The aim is to locate the strain along [100] under uniaxial stress for which Ga3In3Se4S2 (Cm) has a band gap of 0.44 eV, accurate to 0.01 eV, and SIESTA 5.4.2 calculations at the LDA level serve this purpose. In practice this question can only be addressed at -3, -2, -1 and 0 %, since these are the only settings at which runs are possible.

The opening run is made at -3 % and returns 0.27 eV. A value that is too low at the very end of the range leaves only the settings on one side to be tried, and the search accordingly moved to -1 %, where the result was 0.43 eV. Since this meets the target of 0.44 eV within the tolerance, the search ended here, having required two runs in all.